Among 11 crystals of space group P4/mmm that contain tungsten, we seek one with a maximum zone-centre phonon frequency without LO shift of 193 cm⁻¹ ± 6 cm⁻¹, computing candidates in turn with PBEsol using VASP 6.6.1.

Previously calculated bulk moduli of the candidates are given below.

| candidate | bulk modulus (GPa) |
|---|---|
| Al5RhW2 | 173 |
| Nb5Co4W | 229 |
| Ti3Al2W | 139 |
| Ti3Ru2W | 224 |
| TaW2Mo3 | 285 |
| TiIr2W | 298 |
| CuPt2W | 260 |
| WMoO6 | 236 |
| Nb5WMo4 | 237 |
| Ta2PtW | 266 |
| CuIr2W | 291 |

For crystals of space group P4/mmm that contain tungsten, earlier results link a higher bulk modulus mostly to a lower maximum zone-centre phonon frequency without LO shift. This guides the selection. We start with Ti3Ru2W, whose maximum zone-centre phonon frequency without LO shift comes out as 349 cm⁻¹. Too high. A higher bulk modulus is needed, so CuPt2W (bulk modulus 260 GPa) is calculated, giving 221 cm⁻¹. The linear estimate is a bulk modulus of about 268 GPa. Ta2PtW, whose bulk modulus is 266 GPa, comes nearest and gives 190 cm⁻¹. With this result, the crystal matching 193 cm⁻¹ is found.